## Locating a target minimum direct gap within a set of crystals that contain gallium

The aim was to identify, among 10 crystals that contain gallium, a crystal whose minimum direct gap is 2.81 eV to within 0.08 eV, with each candidate calculated in turn by PBE in Quantum ESPRESSO. Prior to these calculations, all structures were relaxed with PBEsol. The following table lists the mean atomic mass, already known, for each of the candidates.

\begin{tabular}{lr}
\hline
candidate & mean atomic mass (u) \\
\hline
Sc2GaN3 (Pm) & 33.61 \\
Al2Ga5As6P (R3m) & 63.08 \\
Sc3Ga2N5 (C2/m) & 34.43 \\
GaAlP2 (Cm) & 39.66 \\
Sr2GaSbO6 (P4/mbm) & 46.27 \\
YGa2InO6 (R3) & 43.92 \\
ScGa2In3As6 (Cm) & 81.53 \\
ScGaO3 (R32) & 32.54 \\
Y2Sc2GaInN6 (C2) & 44.69 \\
GaIn2P3 (Imm2) & 65.38 \\
\hline
\end{tabular}

Among crystals that contain gallium, a higher mean atomic mass has mostly gone with a smaller minimum direct gap in earlier results, and the choice of candidates is guided by this.

1. Calculated first, Y2Sc2GaInN6 has a minimum direct gap of 1.51 eV.
2. As the result is too low, ScGaO3 was taken next because of its lower mean atomic mass, 32.54 u, and it gives 4.01 eV.
3. A linear estimate from the last two results places the target near a mean atomic mass of 38.37 u. The closest remaining candidate is GaAlP2, with 39.66 u. It gives 1.92 eV.
4. On a linear estimate, the target should be met at a mean atomic mass near 36.63 u. Sc3Ga2N5, with a mean atomic mass of 34.43 u, is the nearest of the remaining crystals and gives 1.52 eV.
5. For Sc3Ga2N5, the result moved away from the target rather than toward it, indicating that more than the mean atomic mass is at play. Since the result falls short of the target, we moved to a lower mean atomic mass and calculated Sc2GaN3 (33.61 u), obtaining 2.77 eV.

This crystal is therefore the one that was looked for, and the search ends after five runs.